Matching a target bulk modulus within a set of crystals of space group P4/mmm that contain selenium

The question addressed is which of 11 crystals of space group P4/mmm that contain selenium reaches a bulk modulus of 61.0 GPa, within 0.8 GPa. The bulk modulus is obtained candidate by candidate from r2SCAN calculations in the unnamed code.

The candidates and their mean nearest-neighbour distance, as known from earlier calculations, are given in the table below.

| candidate | mean nearest-neighbour distance (Å) |
|---|---|
| Sn3PbSe3S | 3.001 |
| Lu2SeS | 2.744 |
| Cd2SeS | 2.784 |
| CaSn3SeS3 | 2.921 |
| Sn3PbSe2S2 | 2.977 |
| Ge2SnPbSe4 | 2.947 |
| GaInSe2 | 2.843 |
| AlInSe2 | 2.827 |
| In2TeSe | 3.025 |
| Ge2SeS | 2.758 |
| CaCuSe2 | 2.593 |

The choice of candidates is guided by earlier results for crystals of space group P4/mmm that contain selenium, in which a larger mean nearest-neighbour distance mostly accompanies a lower bulk modulus. The first candidate is CaSn3SeS3, with a calculated bulk modulus of 57.5 GPa. Since the result is too low, the search moves to a smaller mean nearest-neighbour distance. The candidate GaInSe2, whose mean nearest-neighbour distance is 2.843 Å, gives 60.9 GPa. This result matches the target within the tolerance, so the crystal is the one being looked for. The search required two runs.